The pressure at which the mean nearest-neighbour distance of Na (bcc) reaches 3.414 Å, within 0.020 Å, is sought by calculations with PET-OMat-S in UPET. No settings other than 0, 2, 4 and 6 GPa were considered in the runs.

The first calculation, at 0 GPa, results in 3.634 Å.
The result is too high, and pressure usually brings the atoms closer together. The next setting is therefore 4 GPa, for which 3.292 Å is obtained.
A straight line through the last two runs reaches the target at about 2.6 GPa. The nearest available setting, 2 GPa, gives 3.420 Å.
This result lies within the tolerance, so no further runs are made.